**Search over pressure for a chosen lattice parameter a of BaSnO3 (cubic perovskite)**

Runs with PET-OMAD-S in UPET are used to find the pressure at which BaSnO3 (cubic perovskite) reaches a lattice parameter a of 4.082 Å. A deviation of up to 0.007 Å is accepted. Calculations are available only at 0, 5, 10 and 20 GPa.

At 0 GPa, the first run gives 4.126 Å. A result that is too high calls for a change of setting. The change is chosen because pressure usually shortens the lattice parameters. 10 GPa is taken next. It yields 4.046 Å. A linear estimate from the last two runs puts the target near 5.5 GPa. The closest setting that can be used is 5 GPa. The run there gives 4.083 Å. The result matches the target of 4.082 Å within the tolerance. No further run is needed.